Finding the share of Ga replaced by Al that gives Ga3In3As4P2 (C222) its target band gap

We look for the share of Ga replaced by Al that gives Ga3In3As4P2 (C222) a band gap of 0.552 eV, to within 0.040 eV, using PBE in VASP 6.6.1. The setup allows runs at 0, 33.3, 66.7 and 100 % and at no other settings.

At 0 % the calculation returns 0.000 eV.

At the extreme setting tried first, the value is too low, so only one direction is open. The next run takes 66.7 % and returns 0.538 eV.

The result falls within the tolerance, and the search ends.